We search 16 crystals that contain titanium for a shear modulus of 34.5 GPa. The tolerance is 6.0 GPa. Candidates are calculated one at a time with PBEsol in the unnamed plane-wave code. For each candidate, earlier calculations provide the formation energy. These values are collected below.

```
candidate             formation energy (eV/atom)
Ti7NbN8 (C2/m)                            -1.833
TiTaGe2 (P4mm)                            -0.368
TiPtSi (Pnma)                             -1.080
TiNbB4 (P6/mmm)                           -0.976
ZrTi3Co4Sb4 (P-43m)                       -0.729
Ti2TaSi2 (P4/mbm)                         -0.823
ZrTiSi (P-62m)                            -0.858
TiAl4Mo (C2/m)                            -0.318
TiNbRuMo (F-43m)                          -0.352
TiAlPt2 (P4mm)                            -0.844
TiAlNiRu (P4mm)                           -0.668
Zr2TiN3 (P-3m1)                           -1.890
Ti6AlNi (Pm-3)                            -0.218
TiNi4PbO8 (F-43m)                         -1.216
ZrHf2TiC2N2 (P4/mmm)                      -1.452
ZrTiGe (Cmcm)                             -0.688
```

For crystals that contain titanium, formation energy and shear modulus tend to move in opposite directions. A higher formation energy mostly means a lower shear modulus. This trend steers the search.

1. Starting with TiPtSi, we obtain 105.4 GPa.
2. Too high. The next choice is TiTaGe2, whose formation energy is higher, at -0.368 eV/atom. Its result is 83.8 GPa.
3. The result is too high. Ti6AlNi has a higher formation energy, namely -0.218 eV/atom. It comes out at 38.1 GPa.

That crystal meets the target of 34.5 GPa. The search ends after three runs.